One candidate at a time, the substitution energy of 13 silicon-doped crystals is calculated with PBEsol in the unnamed plane-wave code until one lies within 0.10 eV of 0.85 eV. Earlier calculations give the change in volume per atom of each candidate, as listed below.

```
candidate    crystal structure                      defect  change in volume (%)
ZnSe                  wurtzite  Si-doped, cell of 36 atoms                   1.5
Al3InO6                     R3  Si-doped, cell of 40 atoms                   0.3
ThRu2Ge2                I4/mmm  Si-doped, cell of 25 atoms                  -0.5
Sc4Ge3                   I-43d  Si-doped, cell of 28 atoms                  -0.2
Zn3Al2Pt3                   Pm  Si-doped, cell of 32 atoms                  -0.1
V3As2Se3                 P-62m  Si-doped, cell of 24 atoms                  -0.9
Ga3InAs4                   R3m  Si-doped, cell of 48 atoms                  -0.3
Ga4In2Sb3P3               Pmm2  Si-doped, cell of 24 atoms                  -0.5
AlGa5As3P3                  Pm  Si-doped, cell of 24 atoms                  -0.2
PdPtGe                      Pm  Si-doped, cell of 27 atoms                  -0.5
BaTiO3                    P4mm  Si-doped, cell of 30 atoms                  10.0
Al6Sb3As2P                P3m1  Si-doped, cell of 48 atoms                  -1.2
Mn3AlIr4                 Im-3m  Si-doped, cell of 32 atoms                  -0.2
```

Among silicon-doped crystals, a larger change in volume per atom has mostly gone with a higher substitution energy in earlier results. The choice of candidates follows this trend. For Si-doped Sc4Ge3, the first candidate, the substitution energy comes out as 0.29 eV. Too low. Next comes Si-doped Al3InO6, whose change in volume per atom is larger, at 0.3 %, and its result is 2.87 eV. The value lies above the target, so the search turns to a smaller change in volume per atom and takes Si-doped Zn3Al2Pt3, at -0.1 %. This gives 0.83 eV. Its value matches the target of 0.85 eV within the tolerance, so the search ends here.